**Searching crystals of space group P-6m2 for a target minimum direct gap**

We searched 11 crystals of space group P-6m2 for a minimum direct gap of 1.2 eV within 0.1 eV, calculating one candidate at a time with PBE in SIESTA. Below are the formation energies of the candidates, as found in earlier calculations.

| candidate | formation energy (eV/atom) |
|---|---|
| Na2SeO | −0.872 |
| Mn2BiBr | 0.091 |
| K2Be2BiAs | −0.165 |
| BaLa3As3S | −1.469 |
| HfGaN2F | −1.302 |
| Sc5GaN6 | −1.727 |
| Y2MgSe4 | −1.532 |
| LuYSc2O6 | −3.605 |
| Y2MgS4 | −1.806 |
| Al2CuAuO4 | −1.957 |
| La2Se2S | −1.855 |

The choice is guided by earlier results for crystals of space group P-6m2: where the formation energy is higher, the minimum direct gap is mostly smaller. First up is Sc5GaN6: 1.4 eV. Too high. Next is BaLa3As3S, with the higher formation energy of −1.469 eV/atom, giving 1.2 eV. The target, 1.2 eV, is met within tolerance, so the search ends with this crystal after two runs.